The task is to find, among 9 crystals of space group Pm, a crystal with a maximum zone-centre phonon frequency without LO shift of 688.2 cm⁻¹ to within 20.0 cm⁻¹. Each candidate is calculated in turn with PET-MAD-S 1.6 in UPET 0.3.1. Values of the mean nearest-neighbour distance from earlier calculations are available for all candidates and appear in the table that follows.

| candidate | mean nearest-neighbour distance (Å) |
|---|---|
| Ti3NbSi4 | 2.47 |
| TiSi4GeN8 | 1.75 |
| TaW2Mo3 | 2.73 |
| TaNb2VO10 | 1.82 |
| HfTi7Si8 | 2.48 |
| SiSnPb | 2.62 |
| ZrWO5 | 1.90 |
| ScIn2BN4 | 1.85 |
| ZrCrO5 | 1.79 |

Among crystals of space group Pm, a larger mean nearest-neighbour distance has mostly gone with a lower maximum zone-centre phonon frequency without LO shift in earlier results, which helped direct the search.

1. The first candidate is ScIn2BN4, whose maximum zone-centre phonon frequency without LO shift comes out as 1028.1 cm⁻¹.
2. The value exceeds the target, so the next candidate has a larger mean nearest-neighbour distance. This is Ti3NbSi4, with 2.47 Å, and it gives 455.7 cm⁻¹.
3. Since the result lies below the target, we turn to a crystal with a smaller mean nearest-neighbour distance, namely ZrWO5 (1.90 Å), which yields 910.0 cm⁻¹.

The guiding rule, applied to the results gathered so far, narrows the mean nearest-neighbour distance of the wanted crystal to the range from 1.90 Å to 2.47 Å. None of the candidates left to try falls within it, so the screening stops short of its aim, the nearest value being the 910.0 cm⁻¹ found for ZrWO5.